The aim is to find the pressure at which the mean nearest-neighbour distance of AlBiO3 (cubic perovskite) reaches 2.0253 Å, within 0.0010 Å. This is determined with PBEsol calculations in ABINIT. Runs are available at 0, 2, 4, 6 and 8 GPa and at no intermediate or further settings.

The first run, at 0 GPa, gives 2.0319 Å. It is known that pressure usually brings the atoms closer together. With the current value too high, this points to 4 GPa as the next setting. The run gave 2.0192 Å. A linear estimate based on the last two runs gives 2.1 GPa. This is rounded to the nearest available setting, 2 GPa, which gives 2.0254 Å. This is within the tolerance, so the search ends after three runs.